At which biaxial strain in the (0001) plane does the density of Ge3N4 (P6_3/m) reach 5.182 g/cm³, within 0.010 g/cm³? Calculations with PBEsol in the unnamed plane-wave code are used to find out. Results can be obtained at -1.5, -0.75, 0, +0.75 and +1.5 %, but not at intermediate settings.

Run one is made at 0 % and gives 5.246 g/cm³.

The value so far is too high. Since stretching a crystal usually lowers its density, the next setting is +1.5 %. It gives 5.125 g/cm³.

By a linear estimate from the two most recent runs, the target lies at about +0.79 %. At +0.75 %, the nearest available setting, the result is 5.186 g/cm³.

With the target at 5.182 g/cm³, the result falls within the tolerance. The search therefore stops.